The following question is considered: at which share of Al replaced by Sn is a lattice parameter a of 3.154 Å obtained for Nb2AlC (P6_3/mmc), within 0.002 Å? It is answered by calculations with MACE-MPA-0 in MACE 0.3.16. The settings open to calculation are restricted to 0, 5.56, 12.5 and 25 %.

The starting point is 12.5 %, for which 3.161 Å is found. This value is too high. Since a single run does not show in which direction to proceed, a second run is made at 25 %. It gives 3.183 Å. If the last two runs are joined by a straight line, the target is reached at about 8.5 %. The nearest setting that can be used is 5.56 %, where the value is 3.154 Å. This value lies within the tolerance of the target, so the search is concluded after three runs.